The volume per atom of CaSO4 (Cmcm) depends on the biaxial strain in the (100) plane. Target: 13.036 Å³, tolerance 0.020 Å³. Each run is an optB88-vdW calculation in SIESTA 5.4.2. We can run at -0.5, 0, +0.5 and +1 % and at no other setting.

The first run is at +0.5 %. It gives 12.943 Å³. It is known that stretching a crystal usually gives it more volume. The value is too low, so +1 % is the next setting. It gives 13.048 Å³. That meets the target of 13.036 Å³ within the tolerance. No further runs are needed. For reference, interpolation puts exactly 13.036 Å³ at about +0.943 %.